This search covers 12 point defects in crystals that contain tellurium and targets a defect formation energy of 2.09 eV within 0.10 eV. The defect formation energy is calculated for each candidate in turn, with PBEsol in the unnamed code.

From earlier calculations, the candidates have the following values of maximum shift of a host atom.

| candidate | crystal structure | defect | max. shift of a host atom (Å) |
|---|---|---|---|
| Zn5CdTe6 | Cm | Te vacancy (site 1 of 6), cell of 23 atoms | 1.22 |
| Ag2Te | P2_1/c | Cu interstitial, cell of 25 atoms | 0.29 |
| MgZnCd2TeS3 | Pm | S vacancy (next to 1 Cd, 2 Mg and 1 Zn), cell of 31 atoms | 0.66 |
| Ti3Ag2P6TeO24 | R3 | P vacancy (site 2 of 2), cell of 35 atoms | 0.87 |
| PdTe2 | CdI2 type | Pd vacancy, cell of 26 atoms | 0.17 |
| HgCdTe2 | P3m1 | Cd vacancy, cell of 35 atoms | 0.32 |
| CdTe | wurtzite | Cd interstitial, cell of 37 atoms | 0.13 |
| Ge2BiSbTe5 | P1 | Bi interstitial, cell of 37 atoms | 0.41 |
| Sn3Te2Se | P-3m1 | Te vacancy, cell of 23 atoms | 0.39 |
| Ge2BiSb3Te8 | P1 | Te vacancy (site 1 of 8), cell of 27 atoms | 0.60 |
| Cd2Hg2TeSe3 | Pm | Hg vacancy (next to 3 Se and 1 Te), cell of 31 atoms | 0.48 |
| Pb8Te4Se3S | C2/m | S-on-Se antisite (site 1 of 2), cell of 32 atoms | 0.06 |

In earlier results for point defects in crystals that contain tellurium, candidates with a larger maximum shift of a host atom were mostly those with a higher defect formation energy. This informs which one we try next. The first candidate is the Pd vacancy in PdTe2, with a defect formation energy of 0.60 eV. The result is below the target. Next is the Cu interstitial in Ag2Te, with a larger maximum shift of a host atom of 0.29 Å, giving 0.85 eV. Fitting a straight line to the last two results gives a maximum shift of a host atom near 0.89 Å. Running the P vacancy in Ti3Ag2P6TeO24, at 0.87 Å, yields 12.51 eV. By a linear estimate the target lies at a maximum shift of a host atom of about 0.35 Å. The Cd vacancy in HgCdTe2 (0.32 Å) is the nearest candidate left and gives 2.12 eV. This is the crystal we were after, which completes the search.